The density of BaSn2PbO6 (Pmm2) as the biaxial strain in the (100) plane is varied

In this exercise we ask at which biaxial strain in the (100) plane the density of BaSn2PbO6 (Pmm2) reaches 7.53 g/cm³, within 0.02 g/cm³. We answer the question with SevenNet-0 calculations in SevenNet 0.13.0. Only -1, 0, +1 and +2 % are available as settings for the runs, and any answer must be chosen from among them.

As a starting point we take 0 %, and the result is 7.74 g/cm³.
Since the value is too high and stretching a crystal usually lowers its density, there is no need to test settings on the other side. The next run, at +1 %, produces 7.64 g/cm³.
A linear estimate from the last two runs puts the target at roughly +2.1 %. The nearest setting available is +2 %, which gives 7.53 g/cm³.
This result is within the tolerance, which completes the search.